Among 17 crystals of space group Cm, which one has a band gap equal to 3.71 eV, to within 0.20 eV? We answer this by calculating the band gap of candidates in turn, using RPBE in SIESTA. All geometries were taken from earlier relaxations with PBE.

The known mean atomic masses of the candidates are these.

| candidate | mean atomic mass (u) |
|---|---|
| GeSn3C6 | 50.1 |
| Si7Ge3 | 41.4 |
| Si3Ge2 | 45.9 |
| Y2SiGeO7 | 35.5 |
| ZnBe5O6 | 17.2 |
| Zr2Hf4C3N3 | 81.2 |
| Mn2CuAuSb2 | 102.3 |
| Si3Ge | 39.2 |
| Cr2WMoN4 | 55.0 |
| Ta2WMo2 | 147.5 |
| TiTa2Co8Ir | 89.5 |
| YAl2In2N5 | 44.3 |
| MgZn6O7 | 37.8 |
| Ga2B2PN3 | 29.3 |
| Na3Ag3Au2Se4 | 91.9 |
| SiGeN2O | 28.9 |
| Zr2HfTiO8 | 44.7 |

Earlier results for crystals of space group Cm show that those with a higher mean atomic mass mostly have a smaller band gap. We use this to guide the choice.

The first candidate is MgZn6O7, whose band gap comes out at 1.25 eV. Too low, so a lower mean atomic mass is wanted. We take ZnBe5O6 (17.2 u), which yields 4.21 eV. A linear estimate from the last two results points to a mean atomic mass of roughly 20.7 u. Among those not yet tried, SiGeN2O lies nearest with 28.9 u, and we obtain 3.75 eV. So this is the crystal we were seeking, and no further candidates need be examined.